The task: find the pressure at which O (C2/m) has a minimum direct gap of 2.28 eV, to within 0.05 eV. Each run is an RS-DDH calculation in VASP. The crystal structures were relaxed beforehand with another method, r2SCAN+D3(BJ). The choice is limited to 0, 1.5, 3, 4.5 and 6 GPa, the only settings at which runs can be made.

The first run, at 1.5 GPa, gives 2.55 eV. Too high. To learn which way to move, we run a second time at 0 GPa and get 2.96 eV. From the last two runs, a linear estimate puts the target at about 2.5 GPa. At 3 GPa, the nearest available setting, the result is 2.30 eV. This meets the target within the tolerance, and the search ends.